# Picking one of the crystals that contain caesium by its effective hole mass

The task was to find a crystal with an effective hole mass of 1.50 mₑ, within 0.10 mₑ, among 15 crystals that contain caesium. Calculations used PBE in SIESTA, one crystal after another. The table shows the band gap of the candidates, as found in earlier calculations.

| candidate | band gap (eV) |
|---|---|
| CsGeI2Br (Pmmm) | 1.586 |
| Cs3K3Br2O2 (Fmmm) | 0.484 |
| Cs4I3Br (Im-3m) | 3.970 |
| CsYCdTe2Se (Cmcm) | 1.583 |
| Cs2BrClO6 (Cm) | 3.707 |
| CsRbNa4B2O6 (Pmm2) | 3.085 |
| Cs8BaPbBr12 (R-3) | 4.047 |
| CsAgCl2 (Cmcm) | 2.388 |
| Cs2CdPbBr6 (P4/mmm) | 1.435 |
| Cs4InTl3I8 (P-3m1) | 2.668 |
| Cs2CuAuO2 (C2/m) | 1.437 |
| CsRbLu2Se4 (C2/m) | 1.962 |
| CsNaCl2 (Cmcm) | 4.779 |
| Cs4ICl3 (Im-3m) | 4.675 |
| Cs2SnPbI3Cl3 (Pmmm) | 1.033 |

We relied on a trend seen in crystals that contain caesium. Where the band gap was larger, the effective hole mass was mostly larger too. The next candidate was picked on that basis.

First came Cs4InTl3I8. Its effective hole mass was 1.91 mₑ.

This was too high. We picked CsRbLu2Se4, with a smaller band gap of 1.962 eV. The result was 0.39 mₑ.

A straight line through the last two results put the target at a band gap of about 2.478 eV. Of the crystals left, CsAgCl2 came nearest, with 2.388 eV. It gave 1.40 mₑ.

This was the one. It met the target of 1.50 mₑ, and the search ended after three runs.